# Control of volume per atom in CuScO2 (R-3m) by biaxial strain in the (11-20) plane

The task is to find the biaxial strain in the (11-20) plane at which CuScO2 (R-3m) has a volume per atom of 13.6 Å³, to within 0.1 Å³. Calculations with rigid-ion Morse, run in LAMMPS 22 Jul 2025, are used for this. Calculations are available only at the following settings: 0, +1.5, +3 and +4.5 %.

We begin at 0 %, which yields 12.7 Å³. The current value is too low, and stretching a crystal usually gives it more volume. Accordingly, +3 % is chosen next. It gives 13.3 Å³. From a linear estimate based on the last two runs, the target should be reached at roughly +4.5 %. The nearest available setting is +4.5 %, so the next run is made there. It gives 13.6 Å³. This meets the target of 13.6 Å³ within the tolerance. The search is complete.